Determination of the share of Se replaced by Te that yields a prescribed lattice parameter c in CdHgSeS (P3m1)

For CdHgSeS (P3m1), the share of Se replaced by Te giving a lattice parameter c of 7.1378 Å within 0.0100 Å is searched for, using PBE as implemented in the unnamed plane-wave code. The settings considered here are restricted to 0, 33.3, 66.7 and 100 %.

The first run, at 0 %, yields 7.0478 Å.

The first calculation used the setting at one end of the range and gave a value below the target. The search was accordingly restricted to the remaining side, where 33.3 % yielded 7.1366 Å. The target is thus reached within the tolerance, and the search was completed after two runs.